The question is at which pressure the lattice parameter c of LiNbO3 (R-3c) reaches 13.36 Å, within 0.02 Å. Calculations with PBE in CP2K 2026.2 answer it. Calculations are available only at 0, 4, 8 and 16 GPa.

A first calculation at 0 GPa gives 13.79 Å. It is known that pressure usually shortens the lattice parameters. As the current value is too high, the next run uses 4 GPa and gives 13.68 Å. Drawn through the last two runs, a straight line meets the target at about 15.6 GPa. The next run is at 16 GPa, the nearest setting, and gives 13.36 Å. This lies within the tolerance, and the search ends after three runs.